Question: which of 11 crystals of four elements has a mean nearest-neighbour distance of 2.2773 Å, within 0.0200 Å? The mean nearest-neighbour distance is calculated with r2SCAN+rVV10+SOC in the unnamed plane-wave code, one candidate at a time. The mean atomic mass of each candidate is already known:

```
candidate,mean atomic mass (u)
YSc2In2N5 (Imm2),47.85
LaCuAuGe2 (I-4m2),108.94
MgBeGe2As4 (I-4),59.78
In2GeSb2Te7 (P3m1),119.92
SiH9C3Cl (P2_1/m),7.76
YSc2Al2N5 (Imm2),30.28
ZnPbTeSe (R3m),119.79
CaCdPF (P4/nmm),50.62
GaCuTeS (Cc),73.23
GeBi2Te2S2 (Imm2),115.70
YSc2Ga2N5 (Imm2),38.83
```

For crystals of four elements, earlier results suggest that the mean nearest-neighbour distance is mostly larger where the mean atomic mass is higher, so the choice follows the mean atomic mass. First up is CaCdPF, at 2.5173 Å. The result is too high. Next comes YSc2Al2N5, whose mean atomic mass is lower (30.28 u). It gives 2.1343 Å. A straight line through the last two results puts the target at a mean atomic mass of about 37.87 u. Of those left, YSc2Ga2N5 comes nearest (38.83 u) and gives 2.1744 Å. Since the result falls short of the target, the next candidate is chosen with a higher mean atomic mass. This is YSc2In2N5, with a mean atomic mass of 47.85 u, and its calculation yields 2.2814 Å. That matches the target of 2.2773 Å, so this is the crystal sought, found after four runs.